Among 11 crystals of space group Cm, which one has a formation energy of -0.59 eV/atom to within 0.06 eV/atom? We calculate the formation energy with PBE in Quantum ESPRESSO 7.5, taking one candidate at a time.

As a guide, the following table lists the known mean atomic mass of each candidate.

| candidate | mean atomic mass (u) |
|---|---|
| Zn2CdO3 | 48.53 |
| AlGa2InSb4 | 96.04 |
| MnFePd | 72.40 |
| MnHg5Te4Se2 | 143.85 |
| SiGe2PbS5 | 60.09 |
| Al2Ga4Sb3P3 | 65.92 |
| In4AsP3 | 78.39 |
| ScAlN2 | 24.99 |
| In6As5P | 91.21 |
| Sc3Zn2GaO8 | 33.10 |
| AlIn2As2P | 72.91 |

Earlier results for crystals of space group Cm show that those with a higher mean atomic mass mostly have a higher formation energy. We use this to guide the choice among the candidates.

The first candidate is In4AsP3. Its formation energy is -0.23 eV/atom.

The result lies above the target, and we therefore turn to a crystal with a lower mean atomic mass: Al2Ga4Sb3P3, whose mean atomic mass is 65.92 u. It gives -0.26 eV/atom.

Too high. Following the rule of thumb, we move to a lower mean atomic mass and calculate Zn2CdO3 (48.53 u), which gives -1.25 eV/atom.

A straight line through the last two results puts the target at a mean atomic mass of about 60.12 u. Of the candidates left, SiGe2PbS5 comes nearest, at 60.09 u, and it gives -0.28 eV/atom.

Here the search stops with no hit. The rule behind the search, applied to the results gathered so far, calls for a mean atomic mass between 48.53 u and 60.09 u. No candidate left untried lies between these bounds. The best result obtained is still that of SiGe2PbS5, which gave -0.28 eV/atom.